**Matching a wanted density within crystals of space group P4/mmm that contain ruthenium**

We search 12 crystals of space group P4/mmm that contain ruthenium for a density of 9.51 g/cm³, within 0.30 g/cm³, calculating one candidate after another with PBEsol in GPAW 26.7.0.

This table gives the known mean atomic mass for every candidate.

| candidate | mean atomic mass (u) |
|---|---|
| Ti2TaNbRu4 | 96.7 |
| PtRu | 148.1 |
| Ti2TaRu3 | 96.6 |
| CuRu | 82.3 |
| Al2Ru | 51.7 |
| PdRuMo2 | 99.8 |
| RuW | 142.5 |
| Ta2RuW | 161.7 |
| Al2RhRu | 64.5 |
| Ti2Al2RhRu3 | 69.5 |
| Ta3Ru5W2 | 141.6 |
| HgRu2Si | 107.7 |

Among crystals of space group P4/mmm that contain ruthenium, a higher mean atomic mass has mostly gone with a higher density in earlier results. That guides which candidate we try.

1. First up is Al2RhRu, which gives 8.10 g/cm³.
2. Too low, which points to a higher mean atomic mass. CuRu, at 82.3 u, gives 10.83 g/cm³.
3. From the last two results, a straight line gives a mean atomic mass of about 73.7 u. Closest among the rest is Ti2Al2RhRu3 at 69.5 u, which gives 8.36 g/cm³.

So here is where the search ends. Going by the results so far and the rule we searched with, the crystal we want should have a mean atomic mass between 69.5 u and 82.3 u. None of the untried candidates falls in that window. The closest we got was Ti2Al2RhRu3, at 8.36 g/cm³.